Which of 11 films that contain arsenic has an electron affinity of 4.7 eV, give or take 0.1 eV? To answer this, we calculate the electron affinity of one candidate after another, using PBEsol+D3(BJ) in GPAW. The structures entering these calculations come from an earlier relaxation with r2SCAN.

The table below lists the band gap of every candidate, taken from earlier calculations.

```json
[
  {"candidate": "AlGaInAs3(10-10)", "crystal structure": "P6_3mc", "film": "10.6 Å", "band gap (eV)": 0.823},
  {"candidate": "In2SbAs(11-20)", "crystal structure": "R3m", "film": "8.9 Å", "band gap (eV)": 0.713},
  {"candidate": "Al2SbAs(11-20)", "crystal structure": "R3m", "film": "10.5 Å", "band gap (eV)": 0.533},
  {"candidate": "GaAs(110)", "crystal structure": "zinc blende", "film": "6.0 Å", "band gap (eV)": 0.274},
  {"candidate": "Al3As2P(100)", "crystal structure": "I-4m2", "film": "4.0 Å", "band gap (eV)": 2.050},
  {"candidate": "Ga5As3P2(100)", "crystal structure": "Imm2", "film": "3.9 Å", "band gap (eV)": 1.726},
  {"candidate": "Ga5As4P(100)", "crystal structure": "Imm2", "film": "7.9 Å", "band gap (eV)": 1.088},
  {"candidate": "In3As2P(100)", "crystal structure": "I-4m2", "film": "8.5 Å", "band gap (eV)": 0.908},
  {"candidate": "Al3GaIn2As3P3(010)", "crystal structure": "Cm", "film": "12.1 Å", "band gap (eV)": 1.121},
  {"candidate": "Ga2AsP(11-20)", "crystal structure": "R3m", "film": "9.8 Å", "band gap (eV)": 0.868},
  {"candidate": "Ga6As5P(010)", "crystal structure": "Cm", "film": "6.0 Å", "band gap (eV)": 0.293}
]
```

We can guide the search with a trend seen in earlier results for films that contain arsenic: where the band gap is larger, the electron affinity is mostly smaller.

We start with In2SbAs(11-20), whose electron affinity comes out as 4.1 eV. Too low. A crystal with a smaller band gap should bring us closer, so we try GaAs(110) with 0.274 eV, which gives 4.7 eV. This is close enough: GaAs(110) gives 4.7 eV, which meets the target of 4.7 eV. In all, we needed two runs.